### Selecting one of the crystals that contain hafnium by its density

PBE calculations in SIESTA are run on 10 crystals that contain hafnium, one at a time, until one shows a density of 8.219 g/cm³ within 0.100 g/cm³. The mean atomic mass of each candidate is already known:

```
candidate            mean atomic mass (u)
HfTiGe2 (P-6m2)                        93
HfSi2O6 (C2)                           37
HfTi2N2O (I4mm)                        53
Sr2ZrHfO6 (I4/m)                       54
Li2HfO3 (C2/c)                         40
ZrHfNb3CN4 (Imm2)                      62
Hf3NbO8 (P-4m2)                        63
ScHfGaAu (F-43m)                      123
Sr3HfSn2O9 (P4/mmm)                    55
Hf2Ti4CN (P-3m1)                       72
```

In earlier results on crystals that contain hafnium, the density was mostly higher for those with a higher mean atomic mass. This trend guides the choice.

We begin with ZrHfNb3CN4. Its density comes out as 8.925 g/cm³. The value is too high. Moving to a lower mean atomic mass, we take HfTi2N2O, whose mean atomic mass is 53 u, and obtain 8.284 g/cm³. This is the crystal the search was looking for. It took two runs.